## Screening crystals of space group Pmn2_1 that contain nitrogen for a chosen density

Goal: among 9 crystals of space group Pmn2_1 that contain nitrogen, find one whose density is 9.4 g/cm³ within 0.2 g/cm³. Calculations use PET-OMAD-S in UPET 0.3.1, one crystal at a time. Each candidate's mean atomic mass is given here:

\begin{tabular}{lr}
\hline
candidate & mean atomic mass (u) \\
\hline
Ga2PN & 46.1 \\
Al2PN & 24.7 \\
HfAlN & 73.2 \\
ScAlN2 & 25.0 \\
B2PN & 16.7 \\
TaNb2N3 & 68.1 \\
In2PN & 68.7 \\
TiMoN & 52.6 \\
ZrTiN & 51.0 \\
\hline
\end{tabular}

Earlier results show a trend for crystals of space group Pmn2_1 that contain nitrogen. A higher mean atomic mass usually comes with a higher density. We choose candidates with this in mind.

The search begins with Al2PN. The result is 2.8 g/cm³. Too low. Next is HfAlN, whose mean atomic mass is higher, at 73.2 u. The result is 9.3 g/cm³. That matches 9.4 g/cm³. The search ends after two runs.